### The pressure that gives Li2TiPbO4 (I-4m2) a chosen volume per atom

The question here is at which pressure the volume per atom of Li2TiPbO4 (I-4m2) reaches 12.082 Å³, within 0.030 Å³. It is answered with PBE calculations in Quantum ESPRESSO. Calculations for this entry are available only at 0, 2, 4 and 6 GPa.

The search begins at 4 GPa, where the result is 12.264 Å³.

So far the result is too high. It is known that pressure lowers the volume per atom, so 6 GPa is the natural next step, and it gives 12.070 Å³. The result lies within the allowed deviation from the target, so the search ends after two runs.